### Which biaxial strain in the (0001) plane brings the volume per atom of ZnS (P6_3mc) to its target value

For ZnS (P6_3mc) we set out to find the biaxial strain in the (0001) plane at which its volume per atom reaches 19.76 Å³, within 0.06 Å³, by calculation with PET-OMat-S in UPET. The set of settings we were able to run comprises -4.5, -3, -1.5 and 0 % and nothing else.

We began at 0 % and obtained 20.21 Å³.

The value obtained so far was too high, and since stretching a crystal usually gives it more volume, the search moved to −3 %, which gave 19.36 Å³.

From a linear estimate based on the last two runs we expected the target at about −1.6 %, so we ran at −1.5 %, the closest setting available, and obtained 19.78 Å³.

The result matches the target of 19.76 Å³ within the tolerance, and with three runs made the search was finished.